The search covered 9 crystals of space group R-3m that contain bromine, and the aim was an effective electron mass of 0.45 mₑ, within 0.01 mₑ. The effective electron mass was obtained for each candidate in turn with PBEsol in VASP 6.6.1. The table below lists the minimum direct gap of the candidates, taken from earlier calculations.

```
candidate     minimum direct gap (eV)
Ca2PBr                          1.702
K5Br2Cl3                        4.514
Ca2AsBr                         1.499
Cs2Cd2Br3F3                     0.694
Cs2Cd2Br3Cl3                    0.964
Ca2AuBrO2                       2.788
Cs4GeSnBr12                     0.978
NaCuBr2                         1.250
Li5BrCl4                        5.114
```

Among crystals of space group R-3m that contain bromine, a larger minimum direct gap had mostly gone with a larger effective electron mass in earlier results. The choice of candidates followed this trend. The search began with NaCuBr2, which gave 0.24 mₑ. Since the result was too low, the search moved to Li5BrCl4, a crystal with a larger minimum direct gap of 5.114 eV. Its value was 0.45 mₑ. With this, the crystal in question had been found, and the search concluded.